For Si5Ge (P3m1), we vary the strain along [0001] under uniaxial stress until the uniaxial stress matches 3.348 GPa within 0.300 GPa. All runs use Tersoff in LAMMPS 22 Jul 2025. The available settings are limited to -2, -1, +1 and +2 %.

Our starting point is +1 %, with a result of 1.642 GPa. So far the result is too low. From physics, more stretching needs more tensile stress. This points to +2 %, and the run gives 3.257 GPa. This satisfies the tolerance, and the search concludes.